Band gap across crystals of space group Cm

This page tracks a search among 9 crystals of space group Cm. The goal is a band gap of 1.1 eV, give or take 0.1 eV. Candidates are calculated one by one with PW91 in SIESTA. We did not relax the structures again here. They had already been relaxed with PBE. We list the mean atomic mass of each candidate, which is already known.

| candidate | mean atomic mass (u) |
|---|---|
| Al3Co2Ag2 | 59 |
| Zn5CdS6 | 53 |
| GaIn3Sb4 | 113 |
| ScGa3In2N6 | 47 |
| GaIn3P4 | 67 |
| AlGa4As5 | 68 |
| GaIn3As4 | 89 |
| Si3Sn2C5 | 38 |
| GaIn3Bi4 | 156 |

The choice is guided by earlier results for crystals of space group Cm. They show that a higher mean atomic mass mostly comes with a smaller band gap.

The search begins with AlGa4As5, which gives 0.5 eV. Below target. The next choice is Si3Sn2C5, with a lower mean atomic mass of 38 u. Its result is 1.1 eV. This crystal matches the target within the tolerance. The search is done.